**Screening crystals of space group I4/mmm for one particular volume per atom**

Among 11 crystals of space group I4/mmm, we look for a volume per atom of 14.8 Å³, within 0.6 Å³. Calculations with PET-OMAD-S in UPET handle one candidate at a time. Before any calculation, the mean atomic mass of every candidate is at hand:

<table>
<tr><th>candidate</th><th>mean atomic mass (u)</th></tr>
<tr><td>LaCo2B2</td><td>56</td></tr>
<tr><td>CoNi2Si6</td><td>38</td></tr>
<tr><td>ScCu2</td><td>57</td></tr>
<tr><td>Zr4As4C</td><td>75</td></tr>
<tr><td>HfPd2</td><td>130</td></tr>
<tr><td>Ga2InN3</td><td>49</td></tr>
<tr><td>Ba3Zr2O7</td><td>59</td></tr>
<tr><td>Ba2ZrS4</td><td>71</td></tr>
<tr><td>ZrCd2</td><td>105</td></tr>
<tr><td>SrPd2As2</td><td>90</td></tr>
<tr><td>La3TeS2</td><td>101</td></tr>
</table>

Among crystals of space group I4/mmm, a higher mean atomic mass usually goes with a larger volume per atom. The search uses this as a guide.

The first calculation is for Ga2InN3. It yields 10.6 Å³. That is too low, so the next candidate should have a higher mean atomic mass. The choice is Zr4As4C, whose mean atomic mass is 75 u. It gives 25.7 Å³. The last two results define a straight line. It reaches the target at a mean atomic mass of roughly 56 u. LaCo2B2, at 56 u, is the nearest candidate left, and it gives 12.8 Å³. Following a straight line through the last two points leads to a mean atomic mass of about 59 u. Among the remaining crystals, Ba3Zr2O7 is closest, at 59 u. It yields 15.8 Å³. That is too high, so the next candidate should have a lower mean atomic mass. The choice is ScCu2, whose mean atomic mass is 57 u. It gives 14.5 Å³. The result falls within the tolerance. This is the crystal the search set out to find.